**Choice of share of Sc replaced by Al for a required lattice parameter a in YSc5N6 (P2/m)**

Task: find the share of Sc replaced by Al at which the lattice parameter a of YSc5N6 (P2/m) reaches 5.54 Å, within 0.01 Å. Calculations use r2SCAN in VASP 6.6.1. Runs are possible at 0, 40, 60, 80 and 100 % only.

At 60 %, the first calculation gives 5.52 Å.

The result falls short. A second setting is needed to see the slope. At 0 % we get 5.61 Å.

The last two points, joined by a straight line, hit the target near 47 %. Next run: 40 %. Result: 5.54 Å.

The target was 5.54 Å. This result is within the tolerance, so the search stops.

The runs above are summarized in the table below, oldest first.

```
share replaced (%)  a (Å)
60                   5.52
0                    5.61
40                   5.54
```